The aim is to determine at which biaxial strain in the (11-20) plane the effective electron mass of Ge5SnN8 (R-3m) reaches 0.29 mₑ, within 0.01 mₑ. This is addressed with calculations at the PBEsol level in VASP 6.6.1. Calculations are available only at -2.4, -1.6, -0.8 and 0 %.

At 0 %, the starting point, the calculation gives 0.18 mₑ. A value that is too low at the very edge of the range leaves only one direction open. Accordingly, -0.8 % is tried next, with a result of 0.20 mₑ. Since the previous step went the right way but fell short, the next setting lies further on, at -1.6 %. It gives 0.24 mₑ. A straight line through the last two runs reaches the target at about -2.60 %. The nearest available setting lies at -2.4 %, where the result is 0.29 mₑ. The value is thus close enough to the target of 0.29 mₑ, and the search concludes.